**Searching crystals of space group I-4m2 that contain silicon for a chosen maximum zone-centre phonon frequency without LO shift**

Which of 13 crystals of space group I-4m2 that contain silicon has a maximum zone-centre phonon frequency without LO shift of 582.4 cm⁻¹, within 30.0 cm⁻¹? We calculate the maximum zone-centre phonon frequency without LO shift one candidate at a time with PBEsol in VASP 6.6.1. For each candidate, the table gives the volume per atom known from earlier calculations.

| candidate | volume per atom (Å³) |
|---|---|
| HfPtRuSi2 | 15.209 |
| Si5C | 16.357 |
| TiSi2SnO8 | 10.194 |
| Si2GeSnO8 | 10.011 |
| ZrSi2SnO8 | 10.846 |
| HfSi2SnO8 | 10.722 |
| SiGeSn2O8 | 11.113 |
| Si4Ge5Sn | 22.539 |
| Si4GeSn | 22.561 |
| Hf2TiSiO8 | 11.335 |
| Zr2TiSiO8 | 11.570 |
| SiGe5 | 22.264 |
| ZrHfSi2Se8 | 24.251 |

To choose candidates, we use a trend from earlier results: among crystals of space group I-4m2 that contain silicon, a larger volume per atom mostly comes with a lower maximum zone-centre phonon frequency without LO shift.

We start with ZrSi2SnO8, which gives 991.0 cm⁻¹. The result exceeds the target. Next comes Si5C, whose volume per atom is larger at 16.357 Å³, and it yields 585.5 cm⁻¹. This meets the target 582.4 cm⁻¹, so this crystal is the one we look for. The search ends after two runs.